Locating the strain along [010] under uniaxial stress at which Li2ZrNiO4 (C2/m) attains a prescribed band gap

We ask what strain along [010] under uniaxial stress brings the band gap of Li2ZrNiO4 (C2/m) to 1.282 eV, allowing a deviation of 0.004 eV. The answer is sought through calculations with PW91 in SIESTA 5.4.2. Runs are possible at no settings other than -2.4, -1.6, -0.8 and 0 %, so the question can be answered only to within the spacing of this set.

Starting at 0 %, one obtains 1.311 eV. The search began at an end of the available settings, where the result proved too high. With every remaining option on the opposite side, the natural next step was -0.8 %, and it produced 1.284 eV. This meets the target: at -0.8 % the result is 1.284 eV, after two runs in all.